# The strain along [1-100] under uniaxial stress at which GaAlN2 (P3m1) attains a given volume per atom

At what strain along [1-100] under uniaxial stress does the volume per atom of GaAlN2 (P3m1) come to 11.01 Å³, within 0.01 Å³? This is settled by calculations with PET-OMat-S+D3(BJ) in UPET 0.3.1. No settings other than 0, +0.5, +1 and +1.5 % were accessible to the calculations.

The initial run at +1.5 % yields 11.04 Å³. It is known that stretching a crystal usually gives it more volume. As the current value is too high, the next run uses +0.5 % and gives 10.98 Å³.

A linear estimate from the last two runs puts the target near +1.00 %. The closest setting available is +1 %, which gives 11.01 Å³. With this value inside the tolerance, no further runs are needed.